## Finding the strain along [001] under uniaxial stress at which Ta2O5 (Pmmn) has a desired transverse strain

Using VASP with PBEsol, we searched for the strain along [001] under uniaxial stress that brought the transverse strain of Ta2O5 (Pmmn) to -0.28 %, within a tolerance of 0.02 %. Only the settings -1.5, -0.75, +0.75 and +1.5 % were available for the calculations.

At +0.75 %, the initial run resulted in -0.14 %.

The result was too high, so the next setting was taken on the side indicated by the relation that a crystal that is stretched in one direction usually shrinks across it. +1.5 % was then calculated, giving -0.28 %.

This met the target of -0.28 % within the tolerance, completing the search after two runs.